# The biaxial strain in the (10-10) plane that gives CdCO3 (R-3c) a chosen volume per atom

Calculations with r2SCAN, run in VASP 6.6.1, were used to find the biaxial strain in the (10-10) plane that brings the volume per atom of CdCO3 (R-3c) to 11.41 Å³, allowing a deviation of 0.02 Å³. Calculations for this entry are available only at -1.5, -0.75, 0, +0.75 and +1.5 %.

The opening run is made at 0 % and comes out at 11.58 Å³. Given that stretching a crystal usually gives it more volume, a result that is too high calls for a move toward −0.75 %. The run there gives 11.50 Å³. A linear estimate from the last two results puts the target near −1.59 %, so the next run is at −1.5 %, the closest setting available, and gives 11.41 Å³. This meets the target of 11.41 Å³ within the tolerance, and the search is complete.